Ag (fcc): the biaxial strain in the (111) plane required for a prescribed Fermi velocity

To determine at which biaxial strain in the (111) plane the Fermi velocity of Ag (fcc) comes to 14.372 ×10⁵ m/s (within 0.009 ×10⁵ m/s), we performed a series of LDA calculations with CP2K. Runs can be carried out only at -1.5, -0.75, 0, +0.75 and +1.5 %, with no intermediate settings.

We began at 0 %, which yields 14.468 ×10⁵ m/s.

This is too high, and since a single run does not show which direction to take, a second run was made at +0.75 %, giving 14.424 ×10⁵ m/s.

From a straight line through the last two points, the target should lie at roughly +1.64 %. The run at +1.5 %, the nearest setting available, yields 14.376 ×10⁵ m/s.

The value is within the tolerance, which ends the search.